Here we search among 12 crystals that contain oxygen for an electronic permittivity of 3.8. A result within 0.1 counts as a match. We calculate the candidates one after another with PBE in VASP 6.6.1. The table below lists the band gap of each candidate, known from earlier calculations.

```
candidate  structure  band gap (eV)
CaCO3           Ama2          4.587
ZrSiO4          Cmmm          1.401
YAlO3       P6_3/mmc          3.564
NaSbO2          C2/c          1.484
SiO2            C2/c          5.586
Hf2TiSnO8      P-42m          3.168
Li5CuSO2      P4/mmm          2.403
MgCdSn2O6         R3          1.597
ZrSnO4          Cmmm          2.011
LaTiAsO6        P312          2.569
KAu3O2         P-3m1          1.737
CsLiWO4          I-4          4.706
```

Among crystals that contain oxygen, a larger band gap mostly goes together with a lower electronic permittivity, as earlier results show. This gives us a useful hint for choosing the next candidate.

The first candidate is Hf2TiSnO8. Its electronic permittivity comes out as 5.5. To bring the value down, a crystal with a larger band gap is needed. SiO2, with a band gap of 5.586 eV, gives 2.2. A linear estimate from the last two results suggests a band gap of about 4.414 eV. Among the crystals still left, CaCO3 is nearest, at 4.587 eV. Its result is 2.7. Too low, so next comes YAlO3 with a smaller band gap of 3.564 eV, giving 3.8. This lies close enough to 3.8, so the search ends with this crystal after four runs.